The task is to find the strain along [010] under uniaxial stress that gives Al5NiCu2Rh2 (C2/m) a volume per atom of 14.133 Å³. The result may differ from the target by 0.005 Å³. Each run uses SevenNet-0 in SevenNet. Calculations are available only at -1.6, -0.8, 0, +0.8 and +1.6 %.

A first calculation at 0 % yields 14.147 Å³.

The current value is too high. From physics, stretching a crystal usually gives it more volume. The search therefore moves to −0.8 %. This run gives 14.120 Å³.

Settings −0.8 % and 0 % sit next to each other in the range. Their results bracket the target of 14.133 Å³. Yet both are outside the tolerance. We report −0.8 % as the closest, with 14.120 Å³. A linear estimate between them gives about −0.41 %.